Finding the biaxial strain in the (001) plane that gives TaNb3As2P2 (Pmm2) the wanted volume per atom

The task here is to find the biaxial strain in the (001) plane at which TaNb3As2P2 (Pmm2) has a volume per atom of 16.329 Å³, allowing 0.030 Å³ either way. The calculations use PET-MAD-S 1.6 in UPET 0.3.1. For this question, I am limited to -3.6, -2.4, -1.2 and 0 %.

I start with a run at 0 % and obtain 16.726 Å³. My result is too high at this point. Since stretching a crystal usually gives it more volume, the next setting should be -2.4 %. It gives 16.314 Å³. This result lies within the tolerance of the target value, so no further run is needed.